# Tuning the Young's modulus of LiBr (rock salt) by share of Br replaced by I

At what share of Br replaced by I does the Young's modulus of LiBr (rock salt) reach 39 GPa, within 1 GPa? To be settled by LAK calculations in VASP. We are restricted to 0, 25, 50 and 75 %. Any other setting cannot be run.

First run at 75 %: 32 GPa.
A value below the target at the end of the range leaves only one direction open. The run with 25 % comes next and gives 39 GPa.
This is close enough to 39 GPa, so the search ends here, after two runs.